The goal is a density of 3.071 g/cm³, within 0.080 g/cm³, among 9 crystals that contain beryllium. Each candidate is calculated in turn, using PBEsol in the unnamed code.

The candidates and their known mean atomic masses are as follows.

| candidate | mean atomic mass (u) |
|---|---|
| BeO (wurtzite) | 12.5 |
| Be4SnSe4S (Imm2) | 50.3 |
| TiBe3 (R-3m) | 18.7 |
| Be3Ni (Cu3Au type) | 21.4 |
| BeGeAs2 (I-42d) | 57.9 |
| Be2CdHgS4 (P3m1) | 57.4 |
| Mg2Be9Ga (P-62m) | 16.6 |
| BeCd2Te3 (Imm2) | 102.8 |
| BeCu2SiSeS3 (Cm) | 42.4 |

Among crystals that contain beryllium, a higher mean atomic mass has mostly gone with a higher density in earlier results, and the search uses this as a guide.

1. The first candidate is BeCu2SiSeS3, with a density of 4.149 g/cm³.
2. The value lies above the target. Next is BeO, whose mean atomic mass of 12.5 u is lower, and it gives 3.025 g/cm³.

With this result, the crystal that was looked for is found after two runs.